# Which of the crystals of space group C2/m that contain oxygen has the wanted band gap

There are 15 crystals of space group C2/m that contain oxygen to choose from. We look for one with a band gap of 2.402 eV, within 0.100 eV, calculating one candidate at a time with WC in SIESTA. Before these calculations, the structures were relaxed with PBEsol.

The candidates and their known mean atomic masses appear in the table.

```
candidate  mean atomic mass (u)
AlInO3                     38.0
MgGeO3                     29.0
Zn2Cu5O7                   40.0
HfTi2MoO8                  41.5
AlFeSb2O6                  42.2
Si3GeO8                    23.7
Ba2LaNbO6                  60.2
Mg4ZrTiO8                  26.0
HfTi2RuO8                  41.9
AlGaO3                     28.9
HfTi3O8                    37.5
Li2CrCoO4                  23.6
Sc2O3                      27.6
ZrHfTi2O8                  41.1
Zn2Cd5O7                   57.5
```

Among crystals of space group C2/m that contain oxygen, a higher mean atomic mass has in earlier results mostly gone together with a smaller band gap. The search draws on this tendency.

1. Starting with AlGaO3, we obtain 3.094 eV.
2. This is too high, so a crystal with a higher mean atomic mass comes next. It is HfTi3O8, with a mean atomic mass of 37.5 u, and it gives 1.907 eV.
3. Since the value is too low, the next candidate should have a lower mean atomic mass. For MgGeO3 (29.0 u), the result is 2.355 eV.

The result falls within the tolerance around the target. This crystal is therefore the one looked for, found after three runs.